### TlMo2BiO6 (Pmm2): matching a target strain normal to the plane by adjusting the biaxial strain in the (100) plane

Our aim is a strain normal to the plane of −2.62 % for TlMo2BiO6 (Pmm2), within 0.30 %. The setting to vary is the biaxial strain in the (100) plane, and each run is an r2SCAN+rVV10 calculation in VASP. Runs can be done at -3, -1.5, +1.5 and +3 %, but not at any setting in between or beyond.

At −3 %, the first result is 2.58 %. So far the value is too high. Since a crystal that is stretched in a plane usually gets thinner across it, the next setting to try is +1.5 %, which gives −1.26 %.

From a straight line through the two latest results, the target should be reached at about +3.1 %. Running at +3 %, the nearest option, gives −2.51 %. That falls close enough to −2.62 %, and the search is done.

The runs discussed so far are summarised below in the order they were done.

```
strain (%)  normal strain (%)
−3                       2.58
1.5                     −1.26
3                       −2.51
```